**The share of Nb replaced by Ta needed for a given lattice parameter a of NbP (I4_1md)**

Calculations with PBEsol in VASP are used to find at which share of Nb replaced by Ta the lattice parameter a of NbP (I4_1md) equals 3.3136 Å, within 0.0005 Å. Calculations are available only at 0, 25, 50, 75 and 100 %.

The calculation at 75 %, the first in the series, gives 3.3123 Å.
Too low so far. A second run at 100 % is needed to see which way to go, and it gives 3.3105 Å.
Drawing a straight line through the last two results puts the target near 57 %. The run is made at 50 %, the nearest available setting, and gives 3.3148 Å.
The search ends without a match. Between 50 % and 75 %, two adjacent settings, the result crosses the target of 3.3136 Å, although neither comes within the tolerance. Of the two, 50 % comes closest with 3.3148 Å. Interpolating linearly gives a setting of about 62 %.

The table below lists all of these runs in the order in which they were made.

\begin{tabular}{lr}
\hline
share replaced (\%) & a (Å) \\
\hline
75 & 3.3123 \\
100 & 3.3105 \\
50 & 3.3148 \\
\hline
\end{tabular}